Minimum direct gap of Zn3CdSe2S2 (P3m1) as a function of biaxial strain in the (0001) plane

We seek the biaxial strain in the (0001) plane at which Zn3CdSe2S2 (P3m1) has a minimum direct gap of 1.53 eV, to within 0.01 eV. The minimum direct gap is calculated with GLLB-SC using GPAW. The geometries used here come from an earlier relaxation with PBE. Consider only -3.6, -2.4, -1.2 and 0 %, since runs at any other setting are not possible here.

The run at 0 % returns 1.59 eV. At the outermost setting the value is too high. The remaining candidates all lie on one side, and the next is -1.2 %. This run gives 1.53 eV. The value is accepted. In total, two runs were made.